## Choosing the biaxial strain in the (001) plane that gives BaAsF (Cmcm) a target minimum optical phonon frequency

Here is a search problem. For BaAsF (Cmcm), at which biaxial strain in the (001) plane does the minimum optical phonon frequency come to 78.8 cm⁻¹ within 0.9 cm⁻¹? The runs use PET-MAD-S 1.6 in UPET 0.3.1. Keep in mind that results can be obtained for -2, -1, 0, +1 and +2 % only, so those are the settings we can check.

Run one is at 0 % and yields 71.3 cm⁻¹.

The result falls short, and we do not yet know which way to move. Trying -2 % gives 79.1 cm⁻¹.

The result falls within the tolerance, so the search is finished after two runs.

To hit 78.8 cm⁻¹ exactly, interpolation between the runs suggests a setting of about -1.92 %.